# Setting the biaxial strain in the (100) plane to match a wanted in-plane stress for TiO2 (P4_2/mnm)

We want to find the biaxial strain in the (100) plane at which TiO2 (P4_2/mnm) has an in-plane stress of 6.0 GPa, give or take 0.8 GPa. The runs use PBEsol in VASP. Calculations are possible at -2.4, -1.2, +1.2 and +2.4 %, and at no other settings.

The first run, at -2.4 %, gives -7.5 GPa. We know that more stretching needs more tensile stress. With the current value too low, the workflow steps to +1.2 % and obtains 3.9 GPa.

Drawing a straight line through the last two points puts the target near +1.9 %. We run at +2.4 %, the closest setting we can use, and get 7.9 GPa. Between +1.2 % and +2.4 %, two adjacent settings, the result crosses 6.0 GPa, but neither lands within the tolerance. The nearest result is 7.9 GPa, from +2.4 %. Interpolating linearly between them gives an estimate of about +1.8 %.